Here we search 13 crystals that contain zinc for one with a formation energy of −1.68 eV/atom, with a tolerance of 0.06 eV/atom. Each step is a MACE-MPA-0 calculation in MACE for a single candidate.

Before we start, it helps to look at the volume per atom of each candidate, which is known from earlier calculations.

```json
[
  {"candidate": "HfZn2GeO6", "structure": "R3", "volume per atom (Å³)": 10.908},
  {"candidate": "ZnCoTe2", "structure": "P-4m2", "volume per atom (Å³)": 27.022},
  {"candidate": "MnZnTe2", "structure": "C2/m", "volume per atom (Å³)": 24.233},
  {"candidate": "ZnCu2SnO4", "structure": "P-3m1", "volume per atom (Å³)": 13.714},
  {"candidate": "Mg6ZnCdS8", "structure": "P-1", "volume per atom (Å³)": 18.049},
  {"candidate": "ZnSnAsP", "structure": "Pmm2", "volume per atom (Å³)": 24.772},
  {"candidate": "Sc2Zn4FeGe2", "structure": "I4/mmm", "volume per atom (Å³)": 17.407},
  {"candidate": "Zn2Cd3CuO6", "structure": "P3m1", "volume per atom (Å³)": 14.453},
  {"candidate": "Zn5CdSe3S3", "structure": "P3m1", "volume per atom (Å³)": 22.960},
  {"candidate": "Mn6Zn2SeC", "structure": "P4/mmm", "volume per atom (Å³)": 14.341},
  {"candidate": "MgZn2SnO4", "structure": "P3m1", "volume per atom (Å³)": 13.771},
  {"candidate": "MgZnGeO3", "structure": "P3m1", "volume per atom (Å³)": 13.570},
  {"candidate": "MgZn2CdTe4", "structure": "Cm", "volume per atom (Å³)": 32.776}
]
```

When we look at earlier results for crystals that contain zinc, a larger volume per atom tends to go with a higher formation energy. That gives us a sensible way to choose. We start with Zn2Cd3CuO6. The calculation gives −1.13 eV/atom. The result is above the target. Following the rule of thumb, we move to a smaller volume per atom and choose HfZn2GeO6 (10.908 Å³), which gives −2.22 eV/atom. A linear estimate from the last two results suggests a volume per atom of about 12.664 Å³. Among the crystals still left, MgZnGeO3 is nearest, at 13.570 Å³. Its result is −1.69 eV/atom. This crystal matches the target closely enough, and the search is complete.